At which biaxial strain in the (0001) plane does the mean nearest-neighbour distance of Cr4AlSnC2 (P-6m2) reach 2.1845 Å, within 0.0010 Å? We answer this with calculations using PET-OMat-S in UPET. Runs are available at -2.4, -1.2, 0 and +1.2 % and at no other settings.

A first calculation at 0 % yields 2.1758 Å. The result is too low, and stretching a crystal usually moves its atoms apart. Following that, we choose +1.2 % for the next run and obtain 2.1841 Å. We are now close enough to the target of 2.1845 Å, and the search is complete after two runs.